Among 11 crystals of space group P2, a crystal with an effective electron mass of 1.9 mₑ (tolerance 0.1 mₑ) is sought. Candidates are calculated one after the other with PBE using GPAW. The table below lists the candidates together with their minimum direct gap, as obtained in earlier calculations.

```
candidate,minimum direct gap (eV)
ZrHf2SiO8,3.943
ZrHfTi2O8,2.844
HfSiGeSe6,0.700
LuScTa2O8,4.045
TiSiSe4,0.527
SnSiO4,2.725
MgCdW2O8,3.159
SiGe2PbO8,0.906
CdHgTeS,0.441
SiGe2Sn3O12,2.284
Lu2TaNbO8,3.730
```

The choice is guided by earlier results for crystals of space group P2, in which the effective electron mass is mostly larger where the minimum direct gap is larger. The first crystal calculated is ZrHfTi2O8, with an effective electron mass of 0.8 mₑ. As the value lies below the target, LuScTa2O8 is selected, having a larger minimum direct gap of 4.045 eV. It gives 1.9 mₑ. This crystal is accordingly taken as the one that was looked for, and no further crystals are examined.